A search for a given formation energy among crystals that contain aluminium

Using VASP 6.6.1 with PBEsol, candidates from 11 crystals that contain aluminium are calculated one by one until the formation energy matches -0.54 eV/atom within 0.10 eV/atom.

For each candidate, the volume per atom was obtained in earlier calculations. The values are collected here.

| candidate | structure | volume per atom (Å³) |
|---|---|---|
| Zr4AlSiN2 | P-6m2 | 15.6 |
| AlGa7Sb2N6 | Pm | 15.2 |
| Zr6AlCoSb | P-62m | 20.1 |
| Al2SbAs | Ima2 | 26.0 |
| Al3CoNi2 | P2_1/m | 11.6 |
| AlGa2Au3O6 | C2/m | 11.7 |
| Al2CoIr | Heusler | 12.4 |
| LuAl3O6 | R3 | 9.5 |
| Al2Si2O7 | C2/c | 10.6 |
| Al2O3 | Pbcn | 8.4 |
| HfAl2WN4 | P3m1 | 9.8 |

Earlier results for crystals that contain aluminium show that those with a larger volume per atom mostly have a higher formation energy, and this guides the choice.

The first candidate is Zr4AlSiN2, with a formation energy of -1.27 eV/atom. With the value below the target, Zr6AlCoSb is chosen for its larger volume per atom of 20.1 Å³. It yields -0.49 eV/atom. Here the search ends, since this is the crystal we wanted.